Which of 12 crystals that contain tantalum has a density of states near the Fermi level of 0.26 states/eV per atom, within 0.03 states/eV per atom? We calculate the density of states near the Fermi level for one candidate at a time. Each run uses PBE in GPAW.

We start from known values. The table shows the mean nearest-neighbour distance of each candidate, taken from earlier calculations.

```
candidate,structure,mean nearest-neighbour distance (Å)
Ta2Ni,I4/mcm,2.57
TiTaC2,R3m,2.06
ZrTaMn,Imma,2.72
TaNbN2,P3m1,1.98
TaV2W,Heusler,2.71
TaWSiN,Pmm2,2.31
Hf3TaC4,Pm-3m,2.30
Li2ScTaCo4,R-3m,2.51
TaNb2N3,I4/mmm,2.18
Ta2NbSi2C5,Imm2,2.09
HfTaC2,P4/mmm,2.27
Ta3Ge3SnC,Cm,2.32
```

The choice is guided by earlier results for crystals that contain tantalum. In those, the mean nearest-neighbour distance and the density of states near the Fermi level mostly increase together. A larger mean nearest-neighbour distance therefore points to a higher density of states near the Fermi level. We begin with Li2ScTaCo4, which gives 0.77 states/eV per atom. This is too high. So we pick a crystal with a smaller mean nearest-neighbour distance: TaNb2N3, with 2.18 Å. It gives 0.46 states/eV per atom. We are above the target. Next is TiTaC2, with a smaller mean nearest-neighbour distance of 2.06 Å. Its result is 0.36 states/eV per atom. The last result is too high. We therefore try TaNbN2, whose mean nearest-neighbour distance of 1.98 Å is smaller. This gives 0.25 states/eV per atom. The result is close enough to the target. This crystal is the answer.